For Al3InO6 (R3), I determine with PBEsol calculations in Quantum ESPRESSO the biaxial strain in the (11-20) plane at which the minimum direct gap comes to 3.573 eV within 0.020 eV. The settings available to me were -1.5, 0, +1.5 and +3 %, and I have no results in between.

I begin at +3 %, where I find 3.372 eV. My first result, obtained at one limit of the settings, was below the target. With only one direction left to explore, I ran 0 % next and obtained 3.719 eV. Following a straight line through the last two runs, the target should lie near +1.3 %. The nearest available setting, +1.5 %, gives 3.561 eV. This matches the target of 3.573 eV within the tolerance, so I stopped the search after three runs.